Finding the share of Ni replaced by Pd that gives FeCo2Ni5 (Pm) a chosen density of states near the Fermi level

I want to find the share of Ni replaced by Pd at which FeCo2Ni5 (Pm) has a density of states near the Fermi level of 0.994 states/eV per atom, within 0.007 states/eV per atom. For this I use PBEsol in GPAW. Runs are possible at 0, 40, 60, 80 and 100 %, and at no other settings.

I begin at 60 %, which gives 1.109 states/eV per atom.

So far the result is too high, but one point alone does not show the direction. At 100 % I obtain 0.998 states/eV per atom. This is close enough to the target of 0.994 states/eV per atom, and the search ends after two runs.